## Screening crystals of space group P-6m2 by density of states near the Fermi level

Target: a density of states near the Fermi level of 1.05 states/eV per atom, within 0.04 states/eV per atom. Candidates: 13 crystals of space group P-6m2. Method: TPSS in VASP, one calculation per candidate. Before these calculations, the crystal structures were relaxed with PBEsol. Here is the mean atomic mass of every candidate, which is known beforehand.

| candidate | mean atomic mass (u) |
|---|---|
| Sc2CuGeN4 | 35 |
| V6GePb | 73 |
| Fe2GeP | 54 |
| ScTaBO | 63 |
| CoNi2Pd | 71 |
| ZnCr4GeC2 | 46 |
| Ni2GeP | 55 |
| CrFeB4 | 25 |
| MnGa2SiO6 | 32 |
| ZnCr4SiC2 | 41 |
| CoNi2Ru | 69 |
| Nb6GePb | 105 |
| BaY2Zr | 102 |

Previous results for crystals of space group P-6m2 point to a simple pattern. Where the mean atomic mass is higher, the density of states near the Fermi level is mostly higher as well, and the search follows that.

First up is ZnCr4SiC2, which gives 0.66 states/eV per atom. That is too low, so a crystal with a higher mean atomic mass is next: ScTaBO, whose mean atomic mass is 63 u. It gives 0.23 states/eV per atom. Here the rule of thumb fails: ScTaBO lands further from the target. Mean atomic mass is clearly only part of the picture. The search continues. Since the value falls short, we turn to Nb6GePb, with a higher mean atomic mass of 105 u. The result is 1.08 states/eV per atom. This crystal fits the target, and the search ends here.